### Finding the strain along [010] under uniaxial stress at which AlCuAgPt (Pmmm) reaches a set Fermi velocity

I want the strain along [010] under uniaxial stress that brings the Fermi velocity of AlCuAgPt (Pmmm) to 7.90 ×10⁵ m/s, within 0.01 ×10⁵ m/s, and I find it through r2SCAN calculations in VASP. Runs are possible at -1.6, -0.8, 0, +0.8 and +1.6 %, and at no settings outside this list.

At 0 %, the first calculation yields 7.81 ×10⁵ m/s.

The value is below the target. With a single run I cannot tell which direction raises it, so I try −1.6 % next and get 7.68 ×10⁵ m/s.

Drawing a straight line through the last two points, I expect the target at about +1.11 %. The run at +0.8 %, the nearest setting, gives 7.86 ×10⁵ m/s.

The straight line through the last two results crosses the target at about +1.33 %. At the nearest setting, +1.6 %, I get 7.90 ×10⁵ m/s.

That is within the tolerance, so the search stops here.